**Which of the crystals that contain calcium has the wanted band gap?**

Out of 13 crystals that contain calcium, which one has a band gap of 2.9 eV (within 0.3 eV)? To find out, we calculated the band gap for the candidates one after the other, using HSEsol in VASP 6.6.1. For the crystal structures we relied on a previous relaxation done with PBEsol. We already have the mean atomic mass for all candidates. It is given in the following table.

| candidate | structure | mean atomic mass (u) |
|---|---|---|
| CaClF | P4/nmm | 31.51 |
| Ca2TiSnO6 | Amm2 | 34.27 |
| Ca3In2As4 | Pnnm | 72.17 |
| Sr3CaSe4 | Pm-3m | 77.35 |
| Ca6SiGeO2 | Imm2 | 37.32 |
| CaCoSi2O6 | C2/c | 25.12 |
| BaCaTi2O6 | Cmcm | 36.91 |
| KCaBi | P4/nmm | 96.05 |
| CaTiO3 | cubic perovskite | 27.19 |
| Ca3P2O8 | R-3m | 23.86 |
| Ba3CaNb2O9 | P6_3/mmc | 52.12 |
| Ca3SiO | Imma | 32.86 |
| CaTiO3 | P4mm | 27.19 |

Previous results for crystals that contain calcium suggest that the mean atomic mass and the band gap tend to move in opposite directions: a higher mean atomic mass mostly means a smaller band gap. We let this guide our choice. We started with KCaBi, which gives 1.4 eV. This is lower than we want, so we went to Sr3CaSe4, whose mean atomic mass of 77.35 u is lower. We get 2.9 eV. This matches 2.9 eV within the tolerance, so the search is over.